## Using the pressure to bring the lattice parameter a of Ti3WSi4 (Pmm2) to a chosen value

The question was at which pressure the lattice parameter a of Ti3WSi4 (Pmm2) would reach 2.9217 Å, within 0.0050 Å, and we answered it with PBEsol calculations in VASP. Only the settings 0, 2, 4, 6 and 8 GPa are admissible for the calculations.

The first run, at 6 GPa, gave 2.8681 Å. Since pressure usually shortens the lattice parameters, and our value was too low, we went to 4 GPa next. It came out at 2.9032 Å. Since the last step had not gone far enough, we went on past it to 2 GPa. That gave 2.9251 Å. That fell inside the tolerance, and we were done after three runs. For exactly 2.9217 Å, interpolating between the runs gave a setting of about 2.31 GPa.